## Finding the strain along [001] under uniaxial stress that gives HfSi5N8 (I-4) a chosen volume per atom

Calculations with GFN1-xTB in tblite locate the strain along [001] under uniaxial stress at which the volume per atom of HfSi5N8 (I-4) comes to 10.981 Å³, accepting a deviation of 0.005 Å³. We compute this quantity only at -1.6, -0.8, 0, +0.8 and +1.6 %.

The search begins at -0.8 %, which yields 11.009 Å³. With the current value too high, we turn to -1.6 %, because stretching a crystal usually gives it more volume. This run yields 10.984 Å³. This result lies within the tolerance, and the search ends.